Adjusting the strain along [010] under uniaxial stress to set the volume per atom of AlGaAsP (Pmm2)

This section asks which strain along [010] under uniaxial stress gives AlGaAsP (Pmm2) a volume per atom of 21.585 Å³, within 0.010 Å³. Each run is an rSCAN calculation in GPAW 26.7.0. The calculations are limited to a fixed set of settings, namely -2.4, -1.6, -0.8 and 0 %.

The first run, at -2.4 %, gives 21.391 Å³. So far the value is too low. Since stretching a crystal usually gives it more volume, the next run moves to the side that this points to, with -0.8 %, and gives 21.580 Å³. With the result inside the tolerance around the target of 21.585 Å³, the search is complete.